## Searching crystals of space group P4mm for a given formation energy

Goal: a formation energy of -1.1899 eV/atom, with a tolerance of 0.0700 eV/atom. Candidates: 13 crystals of space group P4mm. Method: rev-vdW-DF2 in VASP 6.6.1, one crystal per run.

Earlier calculations give the mean nearest-neighbour distance of each candidate:

```
candidate   mean nearest-neighbour distance (Å)
Au2Rh2TeC                                 2.317
CuGe2Sn3O6                                2.118
ScInPCl                                   2.753
PbTiO3                                    2.013
CaZnSn2Se4                                2.753
ScInPBr                                   2.801
MnSbO3                                    1.986
ScInPI                                    2.854
GeSnTe2                                   2.987
CaZnSn2O4                                 2.156
ZnSnS2                                    2.510
CuSn3O4                                   2.136
GeSnSe2                                   2.759
```

Earlier results for crystals of space group P4mm show that a larger mean nearest-neighbour distance mostly goes with a higher formation energy. This guides the choice.

The first candidate is Au2Rh2TeC. Its formation energy comes out as 0.6461 eV/atom. To bring the value down, the next candidate has a smaller mean nearest-neighbour distance: MnSbO3 (1.986 Å). It returns -1.4616 eV/atom. Joining the last two results by a straight line points to a mean nearest-neighbour distance of roughly 2.029 Å. PbTiO3 lies nearest with 2.013 Å and yields -2.5494 eV/atom. Mean nearest-neighbour distance pointed one way, but the result for PbTiO3 went the other. The rule of thumb has limits. To bring the value up, the next candidate has a larger mean nearest-neighbour distance: CuSn3O4 (2.136 Å). It returns -1.2134 eV/atom. That matches -1.1899 eV/atom within the tolerance, so this is the crystal.